MgZnGe2O6 (R3): finding the strain along [11-20] under uniaxial stress that gives the wanted uniaxial stress

Target: a uniaxial stress of 5.57 GPa for MgZnGe2O6 (R3), within 0.60 GPa. To get there, the strain along [11-20] under uniaxial stress is changed and each run is calculated in MACE 0.3.16 with MACE-MPA-0. Runs can be done only at -2.4, -1.2, +1.2 and +2.4 %.

At −1.2 % the result is −3.03 GPa.

Current value too low. As more stretching needs more tensile stress, +2.4 % is the setting to try now. It gives 5.84 GPa. That is within the tolerance of the target, so the search stops here.